How we set the band gap of SiC (zinc blende) by changing the thickness of a hydrogen-capped film with (110) faces

We used Quantum ESPRESSO with PBE to work out which thickness of a hydrogen-capped film with (110) faces gave SiC (zinc blende) a band gap of 1.79 eV, allowing 0.04 eV either way. Before any of this, the crystal structures had been relaxed with PBEsol. Only the settings 6.2, 9.2, 12.3 and 15.4 Å are admissible for the calculations.

We opened with a run at 6.2 Å. It returned 2.45 eV. That first run, at the outermost setting, gave a value that was too high. Nothing lay past it, so we went the other way to 12.3 Å, and the result was 1.81 eV. This was close enough to 1.79 eV, so no further runs were needed.